**Formation energy across crystals that contain hafnium**

Question: which of 9 crystals that contain hafnium has a formation energy of -1.23 eV/atom, within 0.10 eV/atom? We calculate the formation energy one candidate at a time, using LDA in VASP. For all candidates, the mean atomic mass is known in advance:

| candidate | mean atomic mass (u) |
|---|---|
| Hf2TiCN2 (P-3m1) | 74.15 |
| ZrHfO4 (Cmmm) | 55.62 |
| Zr2HfMoSi4 (Pm) | 71.15 |
| ZrHf2Se5S (P3m1) | 97.24 |
| ZrHf3Se8 (C2/m) | 104.87 |
| Hf2TiTaO8 (Pmm2) | 59.48 |
| HfTiW2Si4 (Pmm2) | 88.30 |
| CaHfO3 (Pnma) | 53.31 |
| Hf4Co7Ge6 (Im-3m) | 91.90 |

Among crystals that contain hafnium, a higher mean atomic mass mostly goes with a higher formation energy. This comes from earlier results. It helps us pick the next candidate.

1. Candidate 1 is ZrHf2Se5S. It gives -1.39 eV/atom.
2. The result is below the target. The next candidate should have a higher mean atomic mass. We take ZrHf3Se8, whose mean atomic mass is 104.87 u, and get -1.21 eV/atom.

This crystal matches the target within the tolerance. The search is done.